### Screening single layers for ionisation energy

Calculations with r2SCAN+D3(BJ) in the unnamed plane-wave code determine the ionisation energy of 12 single layers, one at a time, until one comes to 5.889 eV, within 0.060 eV.

Earlier calculations provide the band gap of all candidates. They are listed here.

```
candidate,band gap (eV)
GaTeCl,2.73
HfSe2,0.99
InSbS,2.17
Hf3SeS5,1.41
Nb3ReSe8,0.21
ZrHfSn2S8,1.67
WMoTe4,1.16
AlCl3,6.31
ZrHf2Te2S4,0.83
Bi2TeSe2,1.48
Sn2O3,2.41
Sn3TeSe8,0.58
```

Earlier data on single layers show that the ionisation energy is mostly higher where the band gap is larger. This holds for single layers and directs the search.

1. For GaTeCl, the first candidate, the ionisation energy comes out as 6.835 eV.
2. The target lies below this value, so HfSe2, at a smaller band gap of 0.99 eV, is calculated next: 5.899 eV.

This crystal meets the target of 5.889 eV, so the search stops here.